For BaSrZrSnO6 (F-43m), the biaxial strain in the (001) plane is sought at which the mean nearest-neighbour distance equals 2.194 Å within 0.002 Å. The search uses rigid-ion Morse as implemented in LAMMPS 22 Jul 2025. Calculations can be run only at the following settings: -2, -1, 0, +1 and +2 %.

At -1 %, the starting point, the result is 2.211 Å. It is known that stretching a crystal usually moves its atoms apart. With the present value too high, the search therefore moves to -2 %, which returns 2.194 Å. The target is reached to within tolerance, and the search ends.